# A search among crystals of space group Cmmm for a given volume per atom

We look among 16 crystals of space group Cmmm for one with a volume per atom of 36.28 Å³, within 1.00 Å³. The volume per atom is calculated for one candidate at a time, with PBE in the unnamed code.

The mean atomic mass is known for every candidate. It is listed below.

| candidate | mean atomic mass (u) |
|---|---|
| Ga2As5 | 73.4 |
| Sc6H | 38.7 |
| Ge2Sb2S | 84.2 |
| ScNb2O3 | 46.5 |
| NaWSe3 | 88.7 |
| Mg2Te3O | 74.6 |
| Cd | 112.4 |
| AuRuCl4 | 73.3 |
| I | 126.9 |
| Si3Sb2Te | 75.9 |
| WBrF4 | 56.6 |
| Si3C | 24.1 |
| Pb | 207.2 |
| W2C3 | 80.7 |
| ZrWS3 | 74.2 |
| MoSiB4 | 27.9 |

In earlier results for crystals of space group Cmmm, a larger volume per atom mostly comes with a higher mean atomic mass. Candidates are chosen with this in mind.

A first calculation, for W2C3, gives 10.69 Å³. Below the target, the search moves to a higher mean atomic mass and takes Pb (207.2 u). This gives 35.65 Å³. This crystal matches the target of 36.28 Å³. No further candidates are needed.